The question is simple: for which biaxial strain in the (100) plane does the minimum direct gap of SiGeN2O (P2_1) come to 3.38 eV, within a margin of 0.02 eV? Calculations with PBE in the unnamed plane-wave code supply the answer. Any answer has to come from a short list, since runs are available at 0, +0.75, +1.5 and +2.25 % and nowhere in between.

At 0 %, the starting point, the result is 3.62 eV.

The search began at an extreme setting, and the result came out too high. That leaves settings on one side only. Trying +0.75 % next gives 3.51 eV.

A linear estimate from the last two runs points to roughly +1.64 %, so the next run is at +1.5 %, the nearest available, giving 3.39 eV.

That lies within the tolerance, and no further runs are needed.